Question: which of 12 films that contain nitrogen has a work function of 4.459 eV, within 0.060 eV? The work function is calculated with PBEsol in Quantum ESPRESSO, one candidate at a time. The mean nearest-neighbour distance of each candidate is known from earlier calculations and listed below.

```
candidate,crystal structure,film,mean nearest-neighbour distance (Å)
Zr3HfN4(11-20),P-6m2,6.3 Å,2.1341
YSc2N3(10-10),P-3m1,8.5 Å,2.0899
TiN(110),rock salt,4.5 Å,2.0422
TiAlN2(11-20),R-3m,5.8 Å,1.9612
Nb3V2N5(010),Amm2,7.1 Å,2.0749
CrMo3C2N2(11-20),P-3m1,4.2 Å,2.0101
Ta2NbN3(10-10),–,"9 Å, N at the surface",2.0310
Zr2AlN3(001),I4/mmm,20.0 Å,2.0798
YScN2(010),C2/m,14.9 Å,2.2120
HfTi2CN2(110),I4/mmm,6.6 Å,2.0840
AlN(110),rock salt,4.3 Å,1.9848
Ta3CN2(010),Amm2,13.7 Å,2.0536
```

For films that contain nitrogen, a larger mean nearest-neighbour distance has mostly gone with a smaller work function in earlier results, and the choice follows this.

Ta2NbN3(10-10) is calculated first and gives 4.696 eV. Since the value is too high, the next candidate has a larger mean nearest-neighbour distance: Ta3CN2(010), with 2.0536 Å. Result: 4.452 eV. That is the crystal we were looking for, found after two runs.